This section follows a search for the share of F replaced by H at which the longitudinal speed of sound of NaF (rock salt) equals 5.77 km/s within 0.05 km/s, using rev-vdW-DF2 in CP2K. We cannot choose the setting freely, because runs are possible only at 0, 25, 50 and 100 %.

The first run, at 0 %, gives 5.54 km/s.

Since the first run, made at the end of the range, gave a value that was too low, every setting that could raise it lies on the same side. We take 50 % next and find 5.78 km/s.

At 50 % the result is 5.78 km/s, which meets the target of 5.77 km/s after two runs.